## The volume per atom of crystals that contain cadmium and the search for a target value

The aim is to find which of 9 crystals that contain cadmium has a volume per atom of 35.16 Å³, within 0.50 Å³. The volume per atom is calculated for one candidate at a time, with vdW-DF-cx in Quantum ESPRESSO. The mean atomic mass of each candidate is already known and listed below.

```json
[
  {"candidate": "CdS", "structure": "P6_3mc", "mean atomic mass (u)": 72},
  {"candidate": "InCd2Ag", "structure": "F-43m", "mean atomic mass (u)": 112},
  {"candidate": "CdO", "structure": "rock salt", "mean atomic mass (u)": 64},
  {"candidate": "ZrCdN2", "structure": "R-3m", "mean atomic mass (u)": 58},
  {"candidate": "MgCdAg2", "structure": "Heusler", "mean atomic mass (u)": 88},
  {"candidate": "HgCdTe2", "structure": "P3m1", "mean atomic mass (u)": 142},
  {"candidate": "CdO", "structure": "CsCl type", "mean atomic mass (u)": 64},
  {"candidate": "LiCdAg2", "structure": "Heusler", "mean atomic mass (u)": 84},
  {"candidate": "CdAg2Au", "structure": "Heusler", "mean atomic mass (u)": 131}
]
```

For crystals that contain cadmium, earlier results link mean atomic mass and volume per atom. Those with a higher mean atomic mass mostly have a larger volume per atom. This relation guides the choice.

1. The first calculation is for InCd2Ag. It yields a volume per atom of 20.88 Å³.
2. Since the result is too low, HgCdTe2 is chosen next for its higher mean atomic mass of 142 u. It yields 35.01 Å³.

The target was 35.16 Å³, and this result lies within the tolerance. This crystal is therefore the one that was sought.